### Finding the share of S replaced by Se that gives Bi3SbTe3S3 (Cm) a chosen volume per atom

At which share of S replaced by Se does the volume per atom of Bi3SbTe3S3 (Cm) reach 30.8 Å³, within 0.1 Å³? Calculations with PBE+D3 in CP2K answer this. Runs are possible at 0, 33.3, 66.7 and 100 %, and not at any setting in between.

Starting at 0 %, the calculation gives 30.3 Å³. A result below the target from the first run, made at an extreme setting, leaves only one side of the range to explore. The search therefore moves to 33.3 %, where the value is 30.8 Å³. This meets the target of 30.8 Å³ within the tolerance, and no further runs are needed.